## The biaxial strain in the (0001) plane at which Si6SnC7 (R3m) reaches a target volume per atom

The question was at which biaxial strain in the (0001) plane the volume per atom of Si6SnC7 (R3m) comes to 11.27 Å³, within 0.04 Å³. We answered it with PBEsol calculations in VASP. Only the settings -2, -1, 0, +1 and +2 % can be computed.

We started at 0 % and obtained 11.10 Å³.

So far the result is too low. It is known that stretching a crystal usually gives it more volume. The search therefore moves to +1 %. There the value is 11.29 Å³.

This meets the tolerance. In total, the search required two runs.